**Tuning the in-plane stress of SiSn3O8 (C2/m) by varying the biaxial strain in the (001) plane**

Which biaxial strain in the (001) plane brings the in-plane stress of SiSn3O8 (C2/m) to -1.523 GPa within 0.300 GPa? PET-OMAD-S runs in UPET decide it. The settings are limited to -1, -0.5, +0.5 and +1 %.

At +0.5 % the result is 1.504 GPa. The value is too high. Since more stretching needs more tensile stress, the next setting is -1 %, which gives -3.196 GPa. A straight line through the last two results points to about -0.47 %. -0.5 % is the nearest setting and gives -1.500 GPa. This meets the target: -0.5 %, with -1.500 GPa, after three runs.